# Selection from crystals with the wurtzite structure on the basis of minimum direct gap

The aim was to find which of 14 crystals with the wurtzite structure has a minimum direct gap of 2.1 eV to within 0.3 eV. Candidates were calculated one after another with FLEUR at the WC level. The structures used here were obtained from a preceding relaxation with PBEsol.

Values of the mean atomic mass, available for all candidates beforehand, are collected below.

```
candidate	mean atomic mass (u)
MgS	28.2
BeO	12.5
LiCl	21.2
LiF	13.0
BP	20.9
AgI	117.4
AlAs	51.0
LiBr	43.4
CdS	72.2
AgBr	93.9
GaN	41.9
ZnS	48.7
BeTe	68.3
LiI	66.9
```

Earlier results for crystals with the wurtzite structure show that those with a higher mean atomic mass mostly have a smaller minimum direct gap. This trend was used to guide the choice of candidates.

The first candidate was CdS, for which a minimum direct gap of 1.1 eV was obtained.

A crystal with a lower mean atomic mass was required, since the result was too low. For AlAs, with 51.0 u, the calculation yielded 1.7 eV.

According to a linear estimate, the target corresponded to a mean atomic mass of about 36.9 u. The next candidate was GaN (41.9 u), which gave 1.9 eV.

This crystal is therefore the one that was sought, and the search was ended.